Using VASP with HSEsol, a series of runs is made to locate the biaxial strain in its plane at which the minimum direct gap of BN (single layer) matches 5.970 eV to within 0.010 eV. Prior to these calculations, all structures had been relaxed using PBE. It should be borne in mind that the workflow permits runs at 0, +0.75, +1.5 and +2.25 % alone.

The search begins at +2.25 %, where the value is 5.879 eV. The first run was made at one end of the range of settings, and its value came out too low. Only settings on one side of it therefore remain, so +0.75 % was run next, giving 5.996 eV. With the results at +0.75 % and +2.25 % on either side of the target, +1.5 % is chosen as a point in between, giving 5.937 eV. None of the available settings gives a result within tolerance. The nearest is +0.75 %, at 5.996 eV. The target, 5.970 eV, lies between the results for the neighbouring settings +0.75 % and +1.5 %, and a straight line between these reaches it at about +1.08 %.